Question: at which biaxial strain in the (001) plane does the strain normal to the plane of Ti5Se4 (I4/m) reach -0.861 %, within 0.090 %? I answer it with r2SCAN calculations in VASP. The settings available to me are -1.5, -0.75, +0.75 and +1.5 %, and no others.

The first setting I try is -1.5 %. Result: 0.927 %.

The last result is too high, and a crystal that is stretched in a plane usually gets thinner across it. I therefore chose -0.75 % as the next setting. Result: 0.457 %.

A straight line through the last two runs reaches the target at about +1.35 %. The nearest available setting is +1.5 %, which gives -0.899 %.

That is within the tolerance, so I stop here after three runs.